We look for the biaxial strain in the (001) plane that brings the strain normal to the plane of TiSiGe (F222) to 0.4 % (tolerance 0.1 %), calculating with MACE-MPA-0 in MACE 0.3.16. Calculations can be done at -1, -0.5, +0.5 and +1 % and at no other setting.

At +1 %, the result is -0.5 %. The value so far is too low. Since a crystal that is stretched in a plane usually gets thinner across it, the next setting to try is +0.5 %. It gives -0.2 %.

A linear estimate from the last two points puts the target near -0.50 %. We run the closest available setting, -0.5 %, and get 0.2 %. Going by a straight line through the last two results, the target should be near -1.00 %. At -1 %, the nearest setting, we get 0.5 %. Good enough. The search is finished.